Goal: find the strain along [0001] under uniaxial stress at which the mean nearest-neighbour distance of ZnS (P6_3mc) reaches 2.3414 Å, within 0.0002 Å. Calculations with Stillinger-Weber in LAMMPS 22 Jul 2025 answer this. Runs are possible only at -1, 0, +1 and +2 %.

At 0 % the result is 2.3407 Å. Stretching a crystal usually moves its atoms apart. With the current value too low, that points to +2 %, which gives 2.3424 Å. Drawing a straight line through the last two results puts the target near +0.8 %. Next run at +1 %, the nearest available, gives 2.3413 Å. Close enough to 2.3414 Å, and the search stops here.